For SrEuZrHfO6 (F-43m), the pressure is varied until the volume per atom reaches 13.908 Å³, within 0.020 Å³. Each value comes from MACE-MPA-0+D3(BJ) in MACE. Settings available for runs: 0, 2, 4 and 6 GPa. Intermediate values are not covered.

Starting at 0 GPa, the result is 14.227 Å³.

Pressure lowers the volume per atom. With the value so far too high, the search continues at 4 GPa, which yields 13.910 Å³.

The result lies within the tolerance, and the search ends after two runs.